Finding the thickness of a film with (001) faces that gives MgC2 (I4/mmm) a set ionisation energy

We calculate the ionisation energy of MgC2 (I4/mmm) with HSE06@PBE in GPAW 26.7.0 at several values of the thickness of a film with (001) faces until it equals 7.66 eV within 0.01 eV. Before these calculations, the structures were relaxed using r2SCAN. Runs can be made at 8.4, 11.2, 14.1 and 16.9 Å only.

Start at 16.9 Å, which gives 7.59 eV.

With the extreme setting the value is too low, which leaves settings on one side only. 11.2 Å comes next and gives 7.65 eV. This lies within the tolerance. Done after two runs.